# Screening crystals of space group Cmmm by Fermi velocity

The question was which of 12 crystals of space group Cmmm has a Fermi velocity of 5.75 ×10⁵ m/s, to within 0.20 ×10⁵ m/s. I calculated the Fermi velocity for one candidate at a time with PW91 in FLEUR. For the geometries, I used structures that had been relaxed with PBE beforehand. For guidance, the table below gives the known mean atomic mass of each candidate.

| candidate | mean atomic mass (u) |
|---|---|
| NbMo3 | 95 |
| FeCo | 57 |
| InAu | 156 |
| FeCoNi2 | 58 |
| TaMo | 138 |
| FeCoPt2 | 126 |
| FeCoPd2 | 82 |
| AgMo3 | 99 |
| TiSi | 38 |
| TaNb | 137 |
| HfNb | 136 |
| NbW | 138 |

Within crystals of space group Cmmm, earlier results point to a higher Fermi velocity for those with a higher mean atomic mass in most cases, so I used that as a guide.

For TiSi, the first candidate, the Fermi velocity came out as 4.29 ×10⁵ m/s.

The value falls short, which calls for a higher mean atomic mass. FeCoNi2, with 58 u, gave 3.22 ×10⁵ m/s.

FeCoNi2 went the wrong way, contrary to the rule of thumb, which shows that the mean atomic mass is not the whole story. With the result too low, I turned to AgMo3, which has a higher mean atomic mass (99 u), and obtained 5.63 ×10⁵ m/s.

So this is the crystal in question, and the search ended after three runs.